# Search for a target maximum zone-centre phonon frequency without LO shift among crystals that contain silver

Question: which of the 8 crystals that contain silver has a maximum zone-centre phonon frequency without LO shift of 751.9 cm⁻¹, within 20.0 cm⁻¹? I calculate the maximum zone-centre phonon frequency without LO shift with PBE+D3(BJ) in Quantum ESPRESSO 7.5, one candidate at a time.

For each candidate the mean nearest-neighbour distance is already known from earlier calculations, as follows.

```
candidate            mean nearest-neighbour distance (Å)
KAgBr2 (P-3m1)                                     2.989
AgI (rock salt)                                    3.015
AgAsNF (R3m)                                       2.229
AgI (P4/nmm)                                       2.887
AgIO4 (I-42m)                                      1.915
InAgCl4 (C2/m)                                     2.562
CuAgCl2 (P-4m2)                                    2.538
Ag2S (antifluorite)                                2.653
```

I go by a trend from earlier results for crystals that contain silver: the ones with a larger mean nearest-neighbour distance mostly have a lower maximum zone-centre phonon frequency without LO shift.

For AgAsNF, the first candidate, the maximum zone-centre phonon frequency without LO shift is 545.0 cm⁻¹.

Since the value is too low, I pick AgIO4, whose mean nearest-neighbour distance is smaller at 1.915 Å. Result: 764.2 cm⁻¹.

This crystal meets the target of 751.9 cm⁻¹, and the search is over.